Which of 12 crystals of space group Cm has a volume per atom of 13.1 Å³, to within 0.5 Å³? To find out, the volume per atom is calculated for one candidate at a time with SevenNet-l3i5 in SevenNet. Each candidate comes with a known mean atomic mass, listed here:

| candidate | mean atomic mass (u) |
|---|---|
| HfSnSO3 | 62.9 |
| Al3GaIn2As3N3 | 53.9 |
| RuTeS | 86.9 |
| Sc2AlInN4 | 36.0 |
| Mg3ZnO4 | 25.3 |
| Al4As3P | 45.5 |
| TaNbAsP | 94.9 |
| AlGa2In2As5 | 77.1 |
| Cr3WMo2N6 | 51.3 |
| AlGa2InP4 | 50.6 |
| Sc3InO6 | 34.6 |
| MgZn6CdO8 | 41.1 |

Previous results for crystals of space group Cm suggest a useful rule: where the mean atomic mass is higher, the volume per atom is mostly larger too. The search makes use of this. The first candidate is RuTeS, with a volume per atom of 20.7 Å³. Too high, so we turn to a lower mean atomic mass, choosing Al3GaIn2As3N3 (53.9 u), which gives 18.6 Å³. That is too high, so the next candidate should have a lower mean atomic mass: Sc3InO6, with 34.6 u. It gives 12.7 Å³. That settles it: this is the crystal that meets the target of 13.1 Å³.